The aim is to find the biaxial strain in its plane that brings the film height of TaSnTe4 (single layer) to 3.358 Å, to within 0.006 Å. Calculations use PET-OMAD-S in UPET 0.3.1. Any run has to use one of 0, +1, +2 and +3 %.

The first run, at 0 %, gives 3.445 Å. Since the opening run used a limiting setting and its value was too high, only one side is left to try. Running +2 % next gives 3.360 Å. That is close enough to the target of 3.358 Å, and the search stops here.